Among 9 crystals that contain nitrogen, one with a formation energy of -0.317 eV/atom, within 0.050 eV/atom, is sought. Calculations with rev-vdW-DF2 in Quantum ESPRESSO 7.5 are run one candidate at a time. The table below shows the volume per atom for each candidate. The values come from earlier calculations.

```
candidate         volume per atom (Å³)
AlBN2 (P-62m)                    11.13
AlB2N3 (P-3m1)                   10.90
AlBN2 (Cm)                        9.10
B6AsN5 (R32)                     10.26
GaB3P2N2 (P-6m2)                 13.81
GaBN2 (P-62m)                    11.55
AlBN2 (R3m)                       8.33
BaRuN2 (R3m)                     16.92
InBN2 (P-62m)                    12.54
```

Earlier results for crystals that contain nitrogen show a trend. Those with a larger volume per atom mostly have a higher formation energy. We use this to guide the choice.

1. We start with AlBN2 (Cm), which gives -1.058 eV/atom.
2. Too low. A crystal with a larger volume per atom is next. InBN2 has 12.54 Å³ and gives -0.136 eV/atom.
3. The last two results, on a straight line, put the target near 11.86 Å³ in volume per atom. The nearest remaining candidate, GaBN2 (11.55 Å³), gives -0.587 eV/atom.

The search ends without a match. From the results so far and the search rule, the wanted crystal should have a volume per atom between 11.55 Å³ and 12.54 Å³. No untried candidate lies in that range. The closest result was that of InBN2, at -0.136 eV/atom.